# A search of crystals of three elements for a given effective electron mass

Which of 11 crystals of three elements has an effective electron mass of 0.21 mₑ, within 0.03 mₑ? The effective electron mass is calculated for one candidate at a time with BLYP in SIESTA.

Earlier calculations give the minimum direct gap for every candidate, as the following table shows.

| candidate | structure | minimum direct gap (eV) |
|---|---|---|
| YTaO4 | P2/c | 4.26 |
| Mg2SeS | P3m1 | 2.79 |
| KTaO3 | cubic perovskite | 2.69 |
| B3PN2 | Imm2 | 1.32 |
| MgZrN2 | P3m1 | 2.97 |
| Si2SnO6 | C222 | 2.80 |
| SiGeO4 | Cc | 3.97 |
| Li2AgBr3 | C2/m | 2.86 |
| Li2AgCl3 | C2/m | 3.32 |
| ZrGeO4 | P-4m2 | 0.57 |
| SrZrO3 | I4/mcm | 3.59 |

A guide for the search comes from earlier results for crystals of three elements. Within this group, a larger minimum direct gap mostly goes with a larger effective electron mass.

The first run is for SrZrO3 and gives 0.70 mₑ.

Because the last result exceeds the target, KTaO3 is taken next for its smaller minimum direct gap of 2.69 eV. Its result is 0.41 mₑ.

The result lies above the target, which points to a smaller minimum direct gap. The next candidate is B3PN2, with 1.32 eV, and it gives 0.37 mₑ.

The value is too high, so the search turns to a smaller minimum direct gap: ZrGeO4, at 0.57 eV, gives 0.22 mₑ.

This value satisfies the tolerance, and the search among the crystals stops with this one.